Target: a volume per atom of 14.454 Å³ ± 0.040 Å³ for CaO (rock salt). Setting varied: biaxial strain in the (001) plane. Method: PBE in VASP 6.6.1. Runs are available only at 0, +1, +2 and +3 %.

The search starts at 0 %, where the value is 14.165 Å³. Because stretching a crystal usually gives it more volume, a value that is too low calls for a move toward +1 %. That run gives 14.371 Å³.

The step helped but did not suffice. At +2 %, further along, the result is 14.581 Å³. Between the adjacent settings +1 % and +2 % the result crosses 14.454 Å³, yet neither run is within the tolerance. Of the two, +1 % is closer, giving 14.371 Å³. A linear estimate puts the crossing at about +1.4 %.